The task is to find, among 14 crystals of three elements, a crystal with an effective hole mass of 1.2 mₑ, to within 0.1 mₑ, calculating one candidate at a time with PBE in FLEUR. The geometries used here come from an earlier relaxation with PBEsol. Each candidate's minimum direct gap is already known from earlier calculations, and the table below lists them:

```json
[
  {"candidate": "InBN2", "structure": "R-3m", "minimum direct gap (eV)": 0.747},
  {"candidate": "SrTiO3", "structure": "cubic perovskite", "minimum direct gap (eV)": 2.235},
  {"candidate": "K2TeCl6", "structure": "Fm-3m", "minimum direct gap (eV)": 2.721},
  {"candidate": "ZrCoSb", "structure": "half-Heusler", "minimum direct gap (eV)": 1.787},
  {"candidate": "Li2AgCl3", "structure": "Immm", "minimum direct gap (eV)": 3.658},
  {"candidate": "ScHF2", "structure": "P4/mmm", "minimum direct gap (eV)": 3.054},
  {"candidate": "NaSbTe2", "structure": "P3m1", "minimum direct gap (eV)": 0.448},
  {"candidate": "Mg6As3P", "structure": "R-3m", "minimum direct gap (eV)": 0.807},
  {"candidate": "Mg3Te2Se", "structure": "P-3m1", "minimum direct gap (eV)": 1.479},
  {"candidate": "SrSb2O6", "structure": "P-31m", "minimum direct gap (eV)": 3.354},
  {"candidate": "CsPbCl3", "structure": "cubic perovskite", "minimum direct gap (eV)": 1.957},
  {"candidate": "MgSnAs2", "structure": "I-42d", "minimum direct gap (eV)": 0.547},
  {"candidate": "Mg5Zn2O7", "structure": "C2/m", "minimum direct gap (eV)": 3.446},
  {"candidate": "YTlS2", "structure": "R-3m", "minimum direct gap (eV)": 2.394}
]
```

So, going by earlier results for crystals of three elements, a larger minimum direct gap mostly means a larger effective hole mass, and that is how the candidate is chosen.

1. First up is InBN2, which gives 0.5 mₑ.
2. The value is too low. The next choice is therefore Mg3Te2Se, which has a larger minimum direct gap of 1.479 eV, and its result is 0.3 mₑ.
3. Contrary to the rule of thumb, Mg3Te2Se ends up further from the target. Clearly more than the minimum direct gap matters, but the search continues. We're below the target, so we pick K2TeCl6, whose minimum direct gap of 2.721 eV is larger. That gives 1.8 mₑ.
4. Drawing a straight line through the last two points, the target should sit near a minimum direct gap of 2.224 eV. The closest remaining candidate is SrTiO3, at 2.235 eV, which gives 1.2 mₑ.

So SrTiO3 is our answer, at 1.2 mₑ against a target of 1.2 mₑ, found in four runs.